Goal: a distance to the site's neighbours of 2.6338 Å for Nb2AsP (Cm), within 0.0010 Å, by adjusting the share of Nb replaced by Hf. All runs use PET-MAD-S 1.6 in UPET. Calculations can be run at 0, 5.56, 8.33 and 16.67 %, but not at values in between or beyond these.

At 8.33 %, the first calculation yields 2.6358 Å. The value is above the target. With a single run I cannot tell which direction lowers it, so I try 5.56 % next and get 2.6331 Å. With that, the target is met and no further runs are needed. An interpolation between the runs puts the exact value of 2.6338 Å at about 6.28 %.